**SiC (wurtzite): finding the biaxial strain in the (0001) plane that gives a chosen minimum direct gap**

Goal: find the biaxial strain in the (0001) plane at which SiC (wurtzite) has a minimum direct gap of 4.98 eV (±0.02 eV). All runs used HSE06@PBE in GPAW. Geometries come from an earlier relaxation with PBEsol. Runs are only available at -1.5, -0.75, 0, +0.75 and +1.5 %.

A first run at -0.75 % gives 5.19 eV.

Too high. With one point the direction is unclear, so a second run at 0 % gives 5.08 eV.

Drawing a straight line through the last two results gives about +0.68 %. At +0.75 %, the closest setting, the result is 4.97 eV.

That meets the target of 4.98 eV within the tolerance, so no further runs are needed.